**Finding a crystal with a given density among crystals of three elements**

Goal: a density of 6.2 g/cm³ (tolerance 0.1 g/cm³) among 9 crystals of three elements. Method: PBE in the unnamed plane-wave code, one candidate per run.

Known mean atomic mass of the candidates:

```
candidate         structure  mean atomic mass (u)
Ta2NbO4                Amm2                  74.1
Cd2BiO2              P4/mmm                  93.2
MgNb2O4                Pmma                  39.2
AlSi2Cl              P6/mmm                  29.7
Ti2NbC3              P6/mmm                  37.4
SrVO3      cubic perovskite                  37.3
PdPtSe2               P-3m1                 114.9
Ba5HfO2               P-3m1                 112.1
K2HfSe3              P4/mmm                  82.3
```

Earlier results for crystals of three elements show that those with a higher mean atomic mass mostly have a higher density. I use this to guide the choice.

1. I started with PdPtSe2 and obtained 10.0 g/cm³.
2. To bring the value down, I picked MgNb2O4, with a lower mean atomic mass (39.2 u), and got 5.7 g/cm³.
3. The result is below the target. Next came Ta2NbO4, with a higher mean atomic mass of 74.1 u, which gave 7.7 g/cm³.

I stopped after three runs without finding the crystal. Given the search rule and my results, its mean atomic mass should lie between 39.2 u and 74.1 u, and every untried candidate falls outside that range. The best I reached was 5.7 g/cm³ for MgNb2O4.